### Selection of a crystal with a required substitution energy from antimony-doped crystals that contain nitrogen

The aim is to identify, among 8 antimony-doped crystals that contain nitrogen, one whose substitution energy equals 3.1 eV within 0.2 eV. Each candidate is calculated separately in SevenNet using SevenNet-l3i5. Previous calculations give the following values of the change in volume per atom for the candidates.

| candidate | crystal structure | defect | change in volume (%) |
|---|---|---|---|
| SiGe5N8 | Pm | Sb-doped, cell of 28 atoms | 2.67 |
| HfGeSn2N4 | Cm | Sb-doped, cell of 32 atoms | 2.78 |
| Nb2WCN2 | Amm2 | Sb-doped, cell of 30 atoms | 1.22 |
| Hf3N4 | I-43d | Sb-doped, cell of 28 atoms | 2.05 |
| ScN | P6_3/mmc | Sb-doped, cell of 32 atoms | 7.59 |
| Ga5InN6 | Cm | Sb-doped, cell of 36 atoms | 6.60 |
| Si2N2O | Cmc2_1 | Sb-doped, cell of 30 atoms | 3.31 |
| ZrSi2Ge2SnN8 | Pm | Sb-doped, cell of 42 atoms | 1.32 |

For antimony-doped crystals that contain nitrogen, previous results show a tendency for the substitution energy to be higher where the change in volume per atom is larger. This is used to guide the search.

For the first candidate, Sb-doped ZrSi2Ge2SnN8, the calculation yields 1.7 eV.

With the value too low, Sb-doped HfGeSn2N4 is chosen next for its larger change in volume per atom of 2.78 %. The calculation returns 1.8 eV.

This lies below the target. With its larger change in volume per atom of 3.31 %, Sb-doped Si2N2O is calculated next and gives 5.7 eV.

After three runs, the search is closed without a result. The rule used to select candidates, taken together with the values already computed, places the required change in volume per atom between 2.78 % and 3.31 %. No untried candidate lies in this range. Of the crystals examined, Sb-doped HfGeSn2N4 came nearest, with 1.8 eV.